# Screening of crystals that contain scandium for a given minimum optical phonon frequency

We looked for a minimum optical phonon frequency of 75 cm⁻¹, within 5 cm⁻¹, among 13 crystals that contain scandium. One candidate at a time was calculated with PET-OMat-S in UPET 0.3.1.

Earlier calculations provide the bulk modulus for every candidate. These values are given in the following table.

```
candidate   structure  bulk modulus (GPa)
ScAlGa2N4       P-42m                 160
Sc7GaN8          C2/m                 194
Sc5In2N7        I-4m2                 131
Sc4GaB2N7          Cm                 118
ScAlBi2O6          R3                 112
Sc4CN3          Pm-3m                 180
Sc4GaN5           R3m                 139
Sc5C3N         P6_3mc                 118
ScAlP2            R3m                  67
Sc4GaN5          R-3m                 198
Sc5Al2N7         R-3m                 202
ErScGaAu        F-43m                  82
ScAl3Ga2N6       P3m1                 171
```

Among crystals that contain scandium, a higher bulk modulus mostly goes with a higher minimum optical phonon frequency, according to earlier results. We use this to guide the search.

We started with Sc5In2N7, which gave 65 cm⁻¹. The value was too low. The next candidate, Sc4GaN5 (R3m), has a higher bulk modulus of 139 GPa, and it gave 65 cm⁻¹. To raise the result, the next candidate needed a higher bulk modulus. ScAl3Ga2N6, with 171 GPa, gave 78 cm⁻¹. It is therefore the crystal that was looked for. The search required three runs.